Which of the 11 crystals of space group Cmm2 reaches a formation energy of -0.270 eV/atom, within 0.030 eV/atom, follows from calculations with PET-OMat-S in UPET 0.3.1, run for one candidate at a time. For each candidate, the volume per atom is already known from earlier calculations:

```
candidate,volume per atom (Å³)
MgCd3Se2S2,27.180
Ca2MgHgI2N2,26.942
AlGa3P2N2,15.733
Ca2MgCdI2N2,26.704
VCu3Se2S2,20.935
TaNbAlMo3,16.462
Ca2MgZnI2N2,25.427
Mn4Ni7Pt5,12.928
Fe4Ni7Pt5,12.735
NiCu3Se2S2,19.738
Si5Sn2C,20.738
```

The search relies on a trend from earlier results for crystals of space group Cmm2: where the volume per atom is larger, the formation energy is mostly lower.

A calculation for Fe4Ni7Pt5, the first candidate, gives a formation energy of -0.169 eV/atom. The result exceeds the target. The search moves to a larger volume per atom and takes AlGa3P2N2 (15.733 Å³), which gives -0.380 eV/atom. By a linear estimate, the target corresponds to a volume per atom of about 14.170 Å³. Of the candidates left, Mn4Ni7Pt5 with 12.928 Å³ comes closest and returns -0.250 eV/atom. With this match, the search concludes after three runs.